Finding the pressure that gives Lu2Si2O7 (C2/m) a chosen lattice parameter c

At what pressure does the lattice parameter c of Lu2Si2O7 (C2/m) come to 4.71 Å, give or take 0.01 Å? This search answers the question with PET-OMat-S calculations run in UPET. Runs are available at 0, 4, 8, 12 and 16 GPa and at no other settings.

Starting at 0 GPa, we get a result of 4.76 Å.

The value obtained so far is too high. Since pressure usually shortens the lattice parameters, the next run uses 4 GPa, which gives 4.71 Å. This is within the tolerance, so the search is complete.